Among 12 films that contain aluminium, I searched for a band gap of 2.13 eV within 0.08 eV, running r2SCAN in GPAW 26.7.0 for one candidate at a time. For reference, here is the mean nearest-neighbour distance of every candidate, taken from earlier calculations:

<table>
<tr><th>candidate</th><th>crystal structure</th><th>film</th><th>mean nearest-neighbour distance (Å)</th></tr>
<tr><td>AlInAs2(10-10)</td><td>P-3m1</td><td>6.7 Å</td><td>2.657</td></tr>
<tr><td>Al4CuRu(11-20)</td><td>R-3m</td><td>4.1 Å</td><td>2.434</td></tr>
<tr><td>AlGa2Sb2As(11-20)</td><td>P3m1</td><td>6.4 Å</td><td>2.549</td></tr>
<tr><td>AlGaSbAs(11-20)</td><td>P3m1</td><td>6.3 Å</td><td>2.486</td></tr>
<tr><td>Al2Au(111)</td><td>antifluorite</td><td>13.9 Å</td><td>2.582</td></tr>
<tr><td>AlGaS3(001)</td><td>C2/m</td><td>13.5 Å</td><td>2.269</td></tr>
<tr><td>AlGa4As5(100)</td><td>Imm2</td><td>8.1 Å</td><td>2.438</td></tr>
<tr><td>Al2SbP(11-20)</td><td>R3m</td><td>8.3 Å</td><td>2.421</td></tr>
<tr><td>AlN(110)</td><td>zinc blende</td><td>4.6 Å</td><td>1.819</td></tr>
<tr><td>Al5Ni(001)</td><td>P2/m</td><td>6.5 Å</td><td>2.650</td></tr>
<tr><td>Al2GaAs3(010)</td><td>Imm2</td><td>12.1 Å</td><td>2.442</td></tr>
<tr><td>GaAlAs2(11-20)</td><td>R3m</td><td>4.0 Å</td><td>2.390</td></tr>
</table>

Previous results for films that contain aluminium say that a larger mean nearest-neighbour distance mostly means a smaller band gap, at least within this group. The search relies on that. First candidate: Al4CuRu(11-20), with a band gap of 0.00 eV. Too low. Moving to a smaller mean nearest-neighbour distance, I ran AlN(110) (mean nearest-neighbour distance 1.819 Å) and got 2.11 eV. This crystal meets the target within the tolerance. Total: two runs.